A series of PBE calculations in VASP was undertaken to establish the share of Se replaced by S at which the band gap of Gd2SeO2 (P-3m1) lies within 0.04 eV of 1.49 eV. Runs are possible at 0, 25, 50, 75 and 100 % and at no other settings.

The initial run was made at 75 % and produced 1.86 eV. The result lies above the target. Since one run alone does not indicate the direction of change, a further calculation was performed at 50 %. It gave 1.66 eV. A straight line through the last two runs reaches the target at about 29 %. The nearest available setting is 25 %, which gave 1.50 eV. The tolerance is met, and the search is accordingly closed.